## Search over pressure for a set lattice parameter c of NbWSi3Ge (Cm)

The lattice parameter c of NbWSi3Ge (Cm) should come to 6.494 Å (tolerance 0.004 Å). The pressure is varied, and each setting is calculated with MACE-MPA-0 in MACE. The available settings are 0, 2, 4 and 8 GPa, and no others can be run.

First run at 0 GPa: 6.534 Å.

Current value too high. As pressure usually shortens the lattice parameters, 4 GPa is the setting to try now. It gives 6.491 Å.

Target reached, and the search ends after two runs.